Candidates for a given ionisation energy among films with (010) faces

The question addressed is which of 15 films with (010) faces has an ionisation energy of 3.452 eV, within 0.200 eV. The ionisation energy is calculated one candidate at a time with PBEsol in VASP.

For each candidate, the mean nearest-neighbour distance has been determined in earlier calculations. These values are collected in the table below.

| candidate | crystal structure | film | mean nearest-neighbour distance (Å) |
|---|---|---|---|
| LuTaO4(010) | P2/c | 10.8 Å | 1.953 |
| AlIn2Sb3(010) | Imm2 | 13.6 Å | 2.725 |
| Cd3TeSeS(010) | Cm | 6.5 Å | 2.555 |
| Ga3In2As5(010) | Cm | 8.2 Å | 2.477 |
| Ag2O3(010) | Fdd2 | 6.4 Å | 1.958 |
| AlGa2In2P5(010) | Cm | 5.9 Å | 2.375 |
| ZnCdSe2(010) | Cm | 6.2 Å | 2.454 |
| Sc4AlInN6(010) | C2/m | 9.4 Å | 2.067 |
| Al4SbAs3(010) | Cm | 8.2 Å | 2.468 |
| KInI2(010) | – | 12 Å, K at the surface | 3.340 |
| HfTiO4(010) | P2_1/m | 5.8 Å | 1.849 |
| Mg4ZnO5(010) | Immm | 8.4 Å | 2.096 |
| GaIn2As2P(010) | Cm | 6.2 Å | 2.455 |
| Na2CuF4(010) | P2_1/c | 13.8 Å | 2.004 |
| HgPb3Te3Se(010) | Amm2 | 18.2 Å | 2.867 |

The selection is guided by a trend seen in earlier results for films with (010) faces: where the mean nearest-neighbour distance is larger, the ionisation energy is mostly lower.

A first calculation was made for ZnCdSe2(010), giving 5.822 eV.

The last result lies above the target, which points to a crystal with a larger mean nearest-neighbour distance. KInI2(010), at 3.340 Å, produces 3.469 eV.

Since this crystal meets the target, it is taken as the result of the search, which required two runs.